The question is which biaxial strain in the (0001) plane brings the strain normal to the plane of C (R-3m) to 0.35 %, within 0.04 %. Each run uses rev-vdW-DF2 in VASP 6.6.1. Only the settings -1.6, -0.8, +0.8 and +1.6 % are available for runs.

Starting at +0.8 % gives 0.20 %. One run cannot tell which way raises the value. A run at -1.6 % gives -0.43 %. The last two runs, joined by a straight line, point to about +1.37 %. +1.6 % is the closest available and gives 0.37 %. The result lies within tolerance, and the search is complete after three runs.